At which biaxial strain in the (010) plane does the volume per atom of Hf2TiMoSi2 (P2_1/m) reach 16.83 Å³, within 0.03 Å³? This is answered by calculations with PBE in GPAW. Runs can be carried out at -2.4, -1.2, 0, +1.2 and +2.4 %, and at no other setting.

The search starts at 0 %. The result there is 17.00 Å³. The value so far is too high. Since stretching a crystal usually gives it more volume, the next setting is −2.4 %, which gives 16.65 Å³. From a linear estimate based on the last two runs, the target should be reached at roughly −1.2 %. The nearest available setting is −1.2 %, so the next run is made there. It gives 16.81 Å³. This meets the target of 16.83 Å³ within the tolerance. The search is complete.

All runs described above are collected in the following table in the order of execution.

| strain (%) | volume per atom (Å³) |
|---|---|
| 0 | 17.00 |
| −2.4 | 16.65 |
| −1.2 | 16.81 |